To find a mean nearest-neighbour distance of 2.488 Å within 0.020 Å among 15 crystals of space group Cm, we calculated the candidates one at a time with PBE+D3(BJ) in VASP 6.6.1. The candidates and their known values of mean atomic mass are listed below.

```
candidate     mean atomic mass (u)
In6Te4SeS                      109
In6Te2Se3S                     101
HfPt2TeSe3S2                   111
W3Se2S4                         93
TaNbS4                          67
Si6GeSn5                        70
Sn4Se3S5                        73
CdSn5O6                         67
Sb4Se5S                         91
ZrHf2Se3S3                      87
CdSnO2                          66
GaIn2Se2S                       82
InBiSb2Te6                     133
Hf2SeS3                         89
VSn2Se5S                        79
```

Since earlier results for crystals of space group Cm show a higher mean atomic mass mostly going with a larger mean nearest-neighbour distance, the search follows that pattern when choosing candidates.

First up is Sb4Se5S. Its mean nearest-neighbour distance comes out at 2.787 Å. Too high. We move to a lower mean atomic mass and try CdSnO2 (66 u), which gives 2.145 Å. Drawing a straight line through the last two points, the target should sit near a mean atomic mass of 79 u. VSn2Se5S is nearest among those left, with 79 u, and comes out at 2.500 Å. This crystal is the one we were after, and the search ends.